On the biaxial strain in the (0001) plane required for a given density in Al3GaInAs5 (R3m)

At which biaxial strain in the (0001) plane does the density of Al3GaInAs5 (R3m) reach 4.469 g/cm³, within 0.010 g/cm³? This was determined by PET-MAD-S 1.6 calculations in UPET 0.3.1. Results can be obtained at -0.75, 0, +0.75 and +1.5 %, but not at intermediate or further settings.

A first calculation at -0.75 % gives a value of 4.488 g/cm³.

So far the value is too high. It is known that stretching a crystal usually lowers its density. The search therefore continues with 0 %, and the result is 4.436 g/cm³. The results for -0.75 % and 0 %, which are neighbours among the available settings, lie on opposite sides of 4.469 g/cm³, and neither is within the tolerance. The closest result is that of -0.75 %, namely 4.488 g/cm³. Drawing a straight line between the two results, the target is met at about -0.48 %.